Problem: find the pressure for which the calculated density of Mg6Sb3As (R-3m) lies within 0.01 g/cm³ of 3.67 g/cm³. Method: PBEsol, in SIESTA. Only the following settings are available for runs: 0, 1, 2, 3 and 4 GPa.

The run at 0 GPa comes first and gives 3.52 g/cm³.

Here pressure raises the density. With the value so far too low, that places the next run at 2 GPa, and the result there is 3.67 g/cm³. That is within the tolerance, and the search is complete.